### Finding the strain along [1-100] under uniaxial stress that gives Al2AsP (R3m) a target volume per atom

At which strain along [1-100] under uniaxial stress does the volume per atom of Al2AsP (R3m) come to 21.526 Å³, within 0.008 Å³? Calculations with PBEsol in Quantum ESPRESSO 7.5 answer the question. A run is possible at -1.5, -1, -0.5 and 0 %, and at no setting in between or beyond.

The search begins at 0 %, which gives 21.627 Å³.

Because the value is too high and stretching a crystal usually gives it more volume, the search chooses −1 % next. That run returns 21.523 Å³. This value falls within the tolerance of the target, so the search ends here after two runs.